For Mo2Te3Se (P3m1) I wanted the biaxial strain in the (0001) plane at which the minimum direct gap reaches 0.75 eV, within 0.01 eV. I searched for it with LDA calculations in PySCF 2.15.1. The structures used here had already been relaxed with rev-vdW-DF2. Runs can be done at -1.2, 0, +1.2 and +2.4 % and at no other setting.

The first run, at 0 %, gave 0.85 eV. The result lies above the target, but one run says nothing about the direction, so I added a run at +2.4 %. That gave 0.66 eV.

Following a straight line through the last two runs leads to about +1.3 %. The nearest available setting, +1.2 %, gave 0.75 eV. Since this lies within the tolerance, no further runs were needed. The search took three runs in total.